We want to find the biaxial strain in the (001) plane at which Ga3AlAs4 (Cm) has a maximum zone-centre phonon frequency without LO shift of 326.2 cm⁻¹, to within 0.5 cm⁻¹. The calculations use MACE-MPA-0 in MACE 0.3.16. Calculations can be done at -1, -0.5, 0, +0.5 and +1 % and at no other settings.

We start at -0.5 % and get 334.4 cm⁻¹. Too high so far. A second run at -1 %, to learn the direction, gives 336.7 cm⁻¹. A linear estimate from the last two points puts the target near +1.28 %, so we run at +1 %, the closest setting, and get 326.4 cm⁻¹. This is within the tolerance, and no further runs are needed.